We search for the biaxial strain in the (001) plane that brings the band gap of MnSiO4 (Cmmm) to 0.554 eV. The tolerance is 0.008 eV. All runs use PBE in CP2K 2026.2. Runs are possible only at -0.5, 0, +0.5 and +1 %.

At 0 %, the first run yields 0.612 eV.
This lies above the target. A second run at −0.5 % should show which way to go. It yields 0.655 eV.
A straight line through the last two runs reaches the target at about +0.67 %. The nearest available setting is +0.5 %. It gives 0.572 eV.
The value moved toward the target but did not reach it. A run further on, at +1 %, gives 0.532 eV.
No setting meets the target. The results for the neighbours +0.5 % and +1 % bracket 0.554 eV, but both miss the tolerance. The nearest is +0.5 %, at 0.572 eV. Linear interpolation puts the target near +0.72 %.